Using PBEsol in GPAW, runs at several settings of the biaxial strain in the (0001) plane are made until the density of Si5GeC6 (P3m1) lies within 0.020 g/cm³ of 4.005 g/cm³. The available settings are limited to -4.5, -3, -1.5 and 0 %.

The first run, at -3 %, gives 3.899 g/cm³. So far the value is too low. The next setting, -4.5 %, is chosen on the side indicated by the fact that stretching a crystal usually lowers its density, and it gives 4.006 g/cm³. The target value 4.005 g/cm³ is reached within the tolerance, which ends the search. An exact value of 4.005 g/cm³ corresponds, by interpolation between the runs, to about -4.49 %.